## Finding the right mean nearest-neighbour distance among crystals of space group R32

We looked among 10 crystals of space group R32 for one whose mean nearest-neighbour distance came to 2.031 Å, within 0.020 Å, calculating one candidate after another with SevenNet-l3i5 in SevenNet. The mean atomic mass was already known for every candidate, as the table below lists.

| candidate | mean atomic mass (u) |
|---|---|
| SrHfAl2O6 | 41.61 |
| LaYAl2S6 | 47.41 |
| KCuBi2O6 | 61.66 |
| Na2NbNO6 | 24.89 |
| LaScO3 | 46.37 |
| AlGaO3 | 28.94 |
| Mg5Ge | 32.36 |
| ScGaO3 | 32.54 |
| SrSc2NbO6 | 36.64 |
| Sc4Se3O3 | 46.47 |

The choice of candidates drew on a pattern seen earlier in crystals of space group R32: where the mean atomic mass was higher, the mean nearest-neighbour distance was mostly larger as well.

The search began with LaYAl2S6, which gave 2.482 Å. The value was too high, pointing to a lower mean atomic mass. The next candidate, SrSc2NbO6 with 36.64 u, gave 2.028 Å. With that result, the search had found its crystal after two runs.